We look for a crystal among 14 crystals of four elements whose effective hole mass is 1.204 mₑ, within 0.070 mₑ. The effective hole mass is calculated with revTPSS, using VASP, for one candidate after the other. For each candidate we already have the band gap from previous calculations:

| candidate | structure | band gap (eV) |
|---|---|---|
| Na2CdSe2O6 | R-3m | 3.88 |
| Sr2ZrTiO6 | P4/mmm | 1.90 |
| Al4SbAsP2 | Pm | 0.56 |
| Nb4Co4Si3Ge | P-43m | 0.92 |
| Mg6SiTe2C | Fm-3m | 0.76 |
| SrCaTeS | R3m | 1.56 |
| Li2TaAsO6 | R-3 | 2.86 |
| Y3AlInN5 | R3m | 0.98 |
| TiGe2SnO6 | P4/mmm | 1.56 |
| BaSrZr2O6 | R3m | 3.34 |
| Y2ScAlN4 | P-42m | 0.81 |
| ZrSnPb2O6 | R3m | 2.93 |
| MgPbTeSe | P3m1 | 1.10 |
| RbPbI2Br | Pmmm | 2.34 |

Among crystals of four elements, earlier results suggest that the effective hole mass is mostly larger when the band gap is larger. The search makes use of this trend.

The first candidate is Na2CdSe2O6, with an effective hole mass of 4.576 mₑ. Since the result is above the target, we look for a smaller band gap. Al4SbAsP2, at 0.56 eV, gives 0.263 mₑ. From a linear estimate, a band gap of about 1.28 eV should hit the target. Of the remaining crystals, MgPbTeSe is closest at 1.10 eV, and its result is 0.481 mₑ. Drawing a straight line through the previous two points, the target should be near a band gap of 2.89 eV. The nearest remaining candidate is Li2TaAsO6, at 2.86 eV, which gives 2.093 mₑ. The linear estimate from the last two results is a band gap of about 1.89 eV. The closest remaining candidate is Sr2ZrTiO6, with 1.90 eV, and it yields 1.259 mₑ. With a result this close to 1.204 mₑ, this crystal is the answer, found after five runs.